# Search over strain along [001] under uniaxial stress for a target uniaxial stress of SrCu2O2 (I4_1/amd)

For SrCu2O2 (I4_1/amd), the strain along [001] under uniaxial stress is sought at which the uniaxial stress equals -1.308 GPa to within 0.300 GPa. The runs were made in the unnamed code with PBEsol. For this question, results can be obtained at -2, -1, +1 and +2 % only.

A first run was made at +1 %, giving 1.368 GPa. Because more stretching needs more tensile stress, a value that is too high indicates on which side the next setting should lie. The run is therefore made with -2 %. It gives -2.951 GPa. Drawing a straight line through the last two results gives about -0.9 % for the target. At -1 %, the nearest setting available, -1.436 GPa was found. As the target is reached within the tolerance, the search is stopped. Three runs were made in all.

For reference, the runs are tabulated below in the sequence in which they were performed.

| strain (%) | uniaxial stress (GPa) |
|---|---|
| 1 | 1.368 |
| -2 | -2.951 |
| -1 | -1.436 |